Finding the biaxial strain in the (0001) plane that gives MgZn2O3 (P3m1) the wanted minimum optical phonon frequency

We want to find the biaxial strain in the (0001) plane that brings the minimum optical phonon frequency of MgZn2O3 (P3m1) to 84 cm⁻¹, within 1 cm⁻¹. The minimum optical phonon frequency is calculated with rigid-ion Morse, using LAMMPS. Only the settings -0.75, 0, +0.75 and +1.5 % can be used for the calculations.

Starting at 0 %, the calculation gives 81 cm⁻¹. This is too low, and one run alone does not show which way to go, so a second run is made at +1.5 %. It gives 87 cm⁻¹.

The straight line through the last two points crosses the target at about +0.75 %. Running at +0.75 %, the closest available setting, gives 84 cm⁻¹. This meets the tolerance, and no further runs are needed.

All of the runs described above appear in the table below, listed in order of execution.

| strain (%) | min. optical phonon at Γ (cm⁻¹) |
|---|---|
| 0 | 81 |
| 1.5 | 87 |
| 0.75 | 84 |